The aim is to identify, among 10 crystals of two elements, one with a band gap of 3.986 eV within 0.200 eV, and to this end the candidates are calculated one at a time with r2SCAN in Quantum ESPRESSO 7.5. Structural relaxation had been performed earlier with rev-vdW-DF2, and the resulting crystal structures were used as they were. The search can draw on the mean atomic mass, known for every candidate and set out in the table below.

| candidate | structure | mean atomic mass (u) |
|---|---|---|
| SiC | zinc blende | 20 |
| SiC | R3m | 20 |
| BN | Fmm2 | 12 |
| VS2 | CdI2 type | 38 |
| PdBr2 | R-3m | 89 |
| AlN | P6_3/mmc | 20 |
| FeI2 | CdI2 type | 103 |
| BN | P6_3/mmc | 12 |
| SiC | P-6m2 | 20 |
| CrS2 | Fd-3m | 39 |

Among crystals of two elements, a higher mean atomic mass has mostly gone together with a smaller band gap in earlier results, which provides a guide for the search.

1. For the first candidate, SiC (R3m), the result is 1.736 eV.
2. Since this is too low, a crystal with a lower mean atomic mass is taken next: BN (Fmm2), with a mean atomic mass of 12 u, which gives 3.953 eV.

This is accordingly the crystal that the search set out to find.